A formation energy to order: picking from crystals of space group R3

One by one, 12 crystals of space group R3 can be calculated with MACE-MPA-0+D3(BJ) in MACE. The question is which of them has a formation energy of -2.6488 eV/atom, within 0.0800 eV/atom. From earlier calculations, the volume per atom of each candidate is already known:

| candidate | volume per atom (Å³) |
|---|---|
| Mg2TiSnO6 | 11.0 |
| KNaTa2O6 | 14.2 |
| Al3GaS6 | 17.3 |
| Al3GaO6 | 8.9 |
| GaIn3O6 | 12.1 |
| Al3GaSe6 | 20.4 |
| HfZn2SnO6 | 11.6 |
| Li2ZrTeO6 | 11.0 |
| Al2GaInO6 | 9.8 |
| LuAl2GaO6 | 9.9 |
| Mg2TiGeO6 | 10.1 |
| TiCd2SnO6 | 12.6 |

Among crystals of space group R3, a larger volume per atom has mostly gone with a higher formation energy in earlier results, and the search uses this to pick candidates.

The search starts with GaIn3O6, whose formation energy turns out to be -1.8534 eV/atom.

Since the result is too high, the search turns to Al3GaO6, whose volume per atom is smaller at 8.9 Å³. Its result is -2.9637 eV/atom.

A straight line through the last two results puts the target at a volume per atom of about 9.8 Å³. Of the crystals left, Al2GaInO6 comes nearest, at 9.8 Å³, and gives -2.5598 eV/atom.

The search ends without a match. Going by the results so far and the rule that steered the search, the crystal sought should have a volume per atom between 8.9 Å³ and 9.8 Å³, yet none of the untried candidates falls in that range. The closest result came from Al2GaInO6, at -2.5598 eV/atom.